Search among crystals that contain gallium by minimum direct gap

This section searches 10 crystals that contain gallium for one with a minimum direct gap of 0.70 eV, within 0.09 eV, calculating one candidate at a time with revPBE in SIESTA. Known values of volume per atom, from earlier calculations, are collected in the table below for all candidates.

```
candidate         volume per atom (Å³)
GaBP2 (P-4m2)                   16.363
AlGa2AsP2 (Imm2)                22.522
Ga6AsP5 (P3m1)                  22.124
ScGaN2 (R-3m)                   10.880
Ga3InO6 (R3)                    11.169
YScGaN3 (I4mm)                  12.697
GaInP2 (P-4m2)                  24.363
GaAlN2 (R-3m)                    9.300
AlGaO3 (R32)                     9.621
ScGa3O6 (R3)                    10.856
```

Among crystals that contain gallium, a larger volume per atom has mostly gone with a smaller minimum direct gap in earlier results, and the search uses this as a guide.

The search begins with GaAlN2, which gives 2.49 eV.

Since the result is too high, the next candidate has a larger volume per atom. GaBP2, with 16.363 Å³, gives 0.87 eV.

With the value above the target, Ga6AsP5 is tried next for its larger volume per atom of 22.124 Å³. The result is 0.94 eV.

The result for Ga6AsP5 moved away from the target, against the rule of thumb, so the volume per atom is not all that counts. The search continues. With the value above the target, GaInP2 is tried next for its larger volume per atom of 24.363 Å³. The result is 0.73 eV.

Since the result falls within the tolerance of the target, this crystal is the answer and the search ends.